Which of 12 crystals of space group P6_3/mmc that contain aluminium has a Young's modulus of 43.87 GPa, within 7.00 GPa? To answer this, SevenNet-l3i5 calculations are run in SevenNet 0.13.0 on one candidate after another.

The following table collects the volume per atom of every candidate, taken from earlier calculations.

```
candidate  volume per atom (Å³)
Ta2Al3C4                   11.3
Ta2Al3Rh                   15.6
Ti3AlN2                    12.0
AlInS3                     21.2
Al                         16.5
Ta2Al3Pt                   15.7
Ta2Al3Ni                   14.8
LaAlAu                     24.8
MnAlNi                     12.3
AlInSe3                    25.1
Zn2AlInO5                  11.8
Ta3Al3C5                   11.3
```

Earlier results for crystals of space group P6_3/mmc that contain aluminium indicate that a larger volume per atom mostly goes together with a lower Young's modulus. The choice of candidates was based on this. As a starting point, Ta3Al3C5 is calculated, giving a Young's modulus of 218.32 GPa. As this is above the target, the next candidate is LaAlAu, whose volume per atom of 24.8 Å³ is larger. Its calculation yields 52.84 GPa. The value exceeds the target, and the search therefore moves to a larger volume per atom. For AlInSe3, with a volume per atom of 25.1 Å³, the result is 49.34 GPa. The result agrees with the target of 43.87 GPa within the tolerance, and the search among the crystals ends here.